For Ni2Pd (C2/c), the in-plane stress should come to 3.71 GPa, within 0.40 GPa, and the task is to find the biaxial strain in the (010) plane that does this. Calculations are made with EAM in LAMMPS. For reference, the settings that can be run are -1.6, -0.8, +0.8 and +1.6 %. Values in between cannot be computed directly.

Starting at -1.6 %, the calculation gives -4.31 GPa.

The value so far is too low. Since more stretching needs more tensile stress, the next run moves to +0.8 %, which gives 1.95 GPa.

The straight line through the two latest points crosses the target at roughly +1.47 %. At +1.6 %, the nearest setting, the value is 3.75 GPa.

With this result inside the tolerance, the search is complete after three runs.

Below is the full list of these runs, in the order in which they were run.

\begin{tabular}{lr}
\hline
strain (\%) & in-plane stress (GPa) \\
\hline
-1.6 & -4.31 \\
0.8 & 1.95 \\
1.6 & 3.75 \\
\hline
\end{tabular}